The question here is at which share of Bi replaced by Sc the density of Bi2SeO2 (I4/mmm) reaches 8.11 g/cm³, within 0.20 g/cm³. Calculations with MACE-MPA-0 in MACE are used to answer it. Runs are possible at 0, 25, 50, 75 and 100 % and at no other setting.

We start at 0 %, which gives 9.21 g/cm³.

The starting setting sat at the edge of what is available, and the value it produced is too high. That leaves only settings on one side. Running 25 % next gives 8.06 g/cm³. With this result inside the tolerance, the search for 8.11 g/cm³ is complete after two runs.